# MgO (rock salt): setting the volume per atom by changing the share of Mg replaced by Cd

For MgO (rock salt), the share of Mg replaced by Cd is changed until the volume per atom is 10.40 Å³, within 0.30 Å³. All runs are done with PBE in SIESTA 5.4.2. Only the values 0, 25, 50, 75 and 100 % can be sampled in the calculations.

The first run, at 75 %, gives 12.91 Å³.

This is too high. One run does not show which way to go, so a second run is made at 50 %. It gives 12.09 Å³.

Not far enough yet. Continuing in the same direction, the run at 0 % gives 9.81 Å³.

The results at 0 % and 50 % bracket the target. A run at 25 %, between them, gives 11.09 Å³.

The results for 0 % and 25 % lie on either side of the target of 10.40 Å³. These settings are neighbours. Neither is within the tolerance, so no setting fits. The nearest result is 9.81 Å³, from 0 %. Between the two, a straight line reaches the target at about 12 %.